# Looking among crystals that contain zinc for a set mean nearest-neighbour distance

The search covers 13 crystals that contain zinc, looking for a mean nearest-neighbour distance of 2.3589 Å give or take 0.0300 Å. Each candidate is calculated in turn, with LDA in SIESTA. Each candidate's mean atomic mass is known beforehand. The values are as follows.

| candidate | mean atomic mass (u) |
|---|---|
| Zn2PBr (P3m1) | 60.4 |
| Mn2ZnAu (P4/mmm) | 93.1 |
| ZnSnSbAs (I2_12_12_1) | 95.2 |
| ZnCdO2 (P-4m2) | 52.4 |
| Ba2Ca2Zn3HgO8 (P4/mmm) | 55.0 |
| Cu2ZnSnS4 (Aem2) | 54.9 |
| CaZn3O4 (Amm2) | 37.5 |
| ZnSe (P6_222) | 72.2 |
| NaZnAs (P4/nmm) | 54.4 |
| ZnHgSe2 (R3m) | 106.0 |
| Zn6WO8 (Fm-3m) | 46.9 |
| ZnCdW2O8 (P2) | 56.1 |
| Mg2Zn3O5 (R3m) | 32.5 |

Among crystals that contain zinc, a higher mean atomic mass has mostly gone with a larger mean nearest-neighbour distance in earlier results. The search uses this as a guide, within crystals that contain zinc.

First candidate: ZnSnSbAs. It gives 2.5346 Å. Too high. The next candidate should have a lower mean atomic mass, so ZnSe (72.2 u) is tried. It gives 2.4492 Å. A straight line through the last two results puts the target at a mean atomic mass of about 47.9 u. Of those left, Zn6WO8 comes nearest (46.9 u) and gives 2.0667 Å. A straight line through the two latest results meets the target at a mean atomic mass of about 66.2 u. Zn2PBr (60.4 u) is the nearest still untried, and it gives 2.3408 Å. This is the crystal in question, and the search ends.